The question is which of 10 crystals of space group Cmmm that contain oxygen reaches a band gap of 2.280 eV, give or take 0.090 eV. Each candidate gets its own r2SCAN calculation in VASP.

Earlier calculations give us the formation energy for each candidate, listed here:

```
candidate   formation energy (eV/atom)
LiTa2AgO6                      -2.5527
MgCd3O4                        -1.6413
TaTeO                          -1.2804
TaSO                           -1.8806
HfGeO4                         -2.8020
Ba2Cu3O5                       -1.6302
TaSeO                          -1.6589
Ba3HfTi2O9                     -3.5446
Sr4TiRuO8                      -2.8958
BaCa2Ti3O9                     -3.4270
```

For crystals of space group Cmmm that contain oxygen, a higher formation energy has mostly gone with a smaller band gap in earlier results, so that's a useful guide here. Starting with TaSeO, the result is 0.000 eV. Since the result is below the target, we pick Ba3HfTi2O9 with its lower formation energy of -3.5446 eV/atom. That gives 2.522 eV. A linear estimate from the last two runs points to a formation energy of around -3.3637 eV/atom. So next is BaCa2Ti3O9, at -3.4270 eV/atom, and the result is 2.248 eV. This crystal fits, and the search ends after three runs.